Among 13 crystals that contain zinc, one with a band gap of 2.563 eV is sought, within 0.200 eV. The candidates are calculated one by one with r2SCAN in VASP.

Each candidate has a known mean nearest-neighbour distance from previous calculations. The table shows these values.

| candidate | structure | mean nearest-neighbour distance (Å) |
|---|---|---|
| ZnIn2Te3Se | Cm | 2.60 |
| Zn3AlAs2P | P-6m2 | 2.45 |
| MgZnCu2O4 | Pmmm | 2.09 |
| MgZnCd2S4 | Cm | 2.42 |
| Zn2SiSnBi4 | I-4 | 2.74 |
| HfZn2SiO6 | P2_1/c | 1.87 |
| ZnHgSb | P4/nmm | 2.90 |
| Mg2ZnIn | Imm2 | 2.88 |
| ZnPd6BBi | P-6 | 2.44 |
| Mg2ZnCoF8 | P-1 | 1.98 |
| ZnCd3Se2S2 | Pmm2 | 2.49 |
| Ca2ZnCl2O2 | I4/mmm | 2.33 |
| ZnBe2F6 | C222 | 1.58 |

The choice of candidate relies on earlier results for crystals that contain zinc. In those results, the band gap is mostly smaller where the mean nearest-neighbour distance is larger.

The first candidate is Zn2SiSnBi4. Its band gap comes out as 0.000 eV. This lies below the target. Next is Ca2ZnCl2O2, whose mean nearest-neighbour distance is smaller, at 2.33 Å. Its result is 2.476 eV. This crystal is the one that was searched for.